Which of 8 crystals of space group Pmc2_1 has a minimum direct gap of 2.548 eV, to within 0.050 eV? To answer this, the minimum direct gap is calculated for individual candidates in turn, using r2SCAN+D3(BJ)-ATM in the unnamed code.

The candidates and their volume per atom, as obtained in earlier calculations, are listed in the table below.

| candidate | volume per atom (Å³) |
|---|---|
| ZnAlNO | 10.9 |
| MgZnTe2 | 30.7 |
| H4CSN2 | 10.7 |
| CaAlNO | 13.2 |
| MgZnS2 | 20.9 |
| AlCdNO | 12.7 |
| MgZnSe2 | 24.2 |
| MgZnO2 | 11.7 |

Within crystals of space group Pmc2_1, earlier results show a smaller minimum direct gap for most of those with a larger volume per atom. This serves as a guide in choosing among the candidates.

For CaAlNO, the first candidate, the calculated minimum direct gap is 2.834 eV.

Since the result exceeds the target, the next candidate should have a larger volume per atom. This is MgZnS2 (20.9 Å³), which gives 3.358 eV.

The result for MgZnS2 moved away from the target, contrary to the rule of thumb. This indicates that the volume per atom is not the sole factor. The search continues. To lower the result, the next crystal has a larger volume per atom: MgZnTe2, at 30.7 Å³. Its calculation gives 2.214 eV.

To raise the result, the next crystal has a smaller volume per atom: MgZnSe2, at 24.2 Å³. Its calculation gives 2.555 eV.

This is the crystal that was sought, and the search ends.